A search among crystals of three elements for a target elastic constant C33

Which of 10 crystals of three elements has an elastic constant C33 of 219.4 GPa, within a tolerance of 20.0 GPa? To answer this, the elastic constant C33 of individual candidates is calculated in turn with PET-OMAD-S in UPET 0.3.1.

For each candidate, the mean nearest-neighbour distance has been determined in previous calculations, as summarised in the table below.

```
candidate,structure,mean nearest-neighbour distance (Å)
TiSnS4,I-4,2.288
Al2RhIr,P4/mmm,2.581
HfSnSe4,I-4,2.521
ZrSi7C8,P3m1,1.906
Ta2VN3,P-6,2.048
ZnCd3S4,P-4m2,2.454
HfGeSe,P4/nmm,2.714
Zr3CN,R3c,2.265
HgPb2Te3,P-3m1,3.122
LiBiSe2,R-3m,2.826
```

As earlier results for crystals of three elements show, those with a larger mean nearest-neighbour distance mostly have a lower elastic constant C33, and this relationship informs the order in which candidates are examined. Starting with Ta2VN3, the calculated elastic constant C33 is 633.6 GPa. This value is too high, so a crystal with a larger mean nearest-neighbour distance is considered next: HfGeSe, whose mean nearest-neighbour distance is 2.714 Å. It gives 193.1 GPa. The straight line defined by the last two results reaches the target at a mean nearest-neighbour distance of approximately 2.674 Å. The next calculation is therefore made for Al2RhIr, whose mean nearest-neighbour distance of 2.581 Å is closest, and gives 320.4 GPa. The guiding rule, applied to the results gathered so far, confines the mean nearest-neighbour distance of the wanted crystal to the range from 2.581 Å to 2.714 Å. No candidate that remains untried lies in that range, and the search accordingly concludes after three runs. Of the crystals examined, HfGeSe came closest, with 193.1 GPa.